Finding the strain along [010] under uniaxial stress that gives AlIn3AsP3 (Aem2) the transverse strain we want

We run SevenNet with SevenNet-0 on AlIn3AsP3 (Aem2) and change the strain along [010] under uniaxial stress until the transverse strain lands on 0.292 %, within 0.030 %. We can only run calculations at -1, -0.5, +0.5 and +1 %, so those are the settings we have to work with.

Running first at +1 %, we get −0.300 %.

Right now we are too low. Here the physics helps: a crystal that is stretched in one direction usually shrinks across it. That points us to +0.5 %, which gives −0.151 %.

A straight line through our last two results says about −0.99 %. We pick −1 %, the setting nearest to it, and get 0.291 %.

This one lands close enough to 0.292 %, inside the tolerance, and the search ends.

Here are all the runs we just went through, in the order we made them.

```
strain (%)  transverse strain (%)
1                          −0.300
0.5                        −0.151
−1                          0.291
```